# Search over biaxial strain in the (001) plane for the density of ZrMoC2 (P4/mmm)

Target: density of 7.664 g/cm³ for ZrMoC2 (P4/mmm), within 0.020 g/cm³. Setting to vary: biaxial strain in the (001) plane. Calculations with PET-OMAD-S in UPET 0.3.1. Settings are limited to -1.5, -0.75, 0, +0.75 and +1.5 %. Other values cannot be run.

First run at 0 %: 7.749 g/cm³.

So far the value is too high. We know that stretching a crystal usually lowers its density. That points to +1.5 %, which gives 7.566 g/cm³.

By a straight line through the last two points, the target lies at about +0.70 %. The run at +0.75 %, the closest setting available, gives 7.657 g/cm³.

+0.75 % works. Value 7.657 g/cm³, on target. Three runs in all.